### A target minimum direct gap among crystals of two elements

Using the unnamed code at the HSE06 level, we looked for a crystal among 17 crystals of two elements whose minimum direct gap is 5.1 eV, within 0.2 eV, one calculation at a time. The table lists the known mean atomic mass of every candidate.

| candidate | mean atomic mass (u) |
|---|---|
| SrN6 (Fddd) | 24.52 |
| TeO2 (P4_12_12) | 53.20 |
| CaC2 (C2/m) | 21.37 |
| Ta2O5 (C2/c) | 63.13 |
| ZnS (wurtzite) | 48.72 |
| SiGe (P6_3mc) | 50.36 |
| WO3 (P4/ncc) | 57.96 |
| Pb3O4 (Pbam) | 97.94 |
| CdO (rock salt) | 64.20 |
| SiS2 (I-42d) | 30.74 |
| SiO2 (rutile) | 20.03 |
| InTe (I4/mcm) | 121.21 |
| YS2 (C2/m) | 51.01 |
| ZnTe (R3m) | 96.49 |
| BeSe (NiAs type) | 43.99 |
| LaAs2 (P2_1/c) | 96.25 |
| Rb2O (antifluorite) | 62.31 |

For crystals of two elements, earlier results show that a higher mean atomic mass mostly goes with a smaller minimum direct gap. The choice of candidate follows this. The search starts with TeO2, giving 4.2 eV. The value is too low, so the next candidate, BeSe, has a lower mean atomic mass (43.99 u). It yields 3.3 eV. BeSe does not follow the rule of thumb: its result lies further from the target, so the mean atomic mass alone is not enough. We continued. Since the value falls short, we chose SiO2, with a lower mean atomic mass of 20.03 u, and obtained 7.8 eV. From the last two runs, a linear estimate points to a mean atomic mass of about 34.41 u. SiS2, with 30.74 u, is closest among the rest and yields 4.4 eV. The last two results, taken on a straight line, point to a mean atomic mass near 28.54 u. Next is SrN6, closest at 24.52 u. It gives 5.0 eV. This crystal matches the target of 5.1 eV, and the search stops.